## Tuning the mean nearest-neighbour distance of SiO2 (rutile) by strain along [110] under uniaxial stress

At which strain along [110] under uniaxial stress does SiO2 (rutile) have a mean nearest-neighbour distance of 1.725 Å? Tolerance 0.001 Å. Runs use non-SCC DFTB in DFTB+ 25.1. Settings are limited to -3.6, -2.4, -1.2 and 0 %. Other values cannot be run.

First run at 0 %: 1.754 Å. The result is too high. From physics, stretching a crystal usually moves its atoms apart. So the search goes to -1.2 %. It gives 1.746 Å. From a straight line through the last two results: about -4.3 %. Nearest setting, -3.6 %, gives 1.725 Å. Result at -3.6 % is 1.725 Å. That meets 1.725 Å. Stopping here.